From 11 crystals of space group P4/nmm, a crystal with an elastic constant C12 of 111 GPa, within 9 GPa, is to be found. Candidates are calculated singly with PET-MAD-S 1.6 in UPET. The mean nearest-neighbour distance of each candidate is known from earlier calculations and is listed below.

\begin{tabular}{lr}
\hline
candidate & mean nearest-neighbour distance (Å) \\
\hline
TiNbN2 & 2.1172 \\
ZrGa2Cu & 2.6595 \\
TaPdGe & 2.5944 \\
VPdGe & 2.5556 \\
PdIrGe & 2.4005 \\
CaPdBN & 1.8420 \\
LaGaPd2Sb & 2.7459 \\
CaCdBiF & 2.6982 \\
SrAgSeBr & 2.9292 \\
VWN & 2.1239 \\
NbPdGe & 2.5927 \\
\hline
\end{tabular}

The choice is guided by a trend seen in earlier results for crystals of space group P4/nmm: as the mean nearest-neighbour distance rises, the elastic constant C12 mostly falls.

1. The first candidate is CaCdBiF, with an elastic constant C12 of 24 GPa.
2. The result is too low. PdIrGe, whose mean nearest-neighbour distance is smaller at 2.4005 Å, follows and gives 107 GPa.

The crystal sought is thus identified after two runs.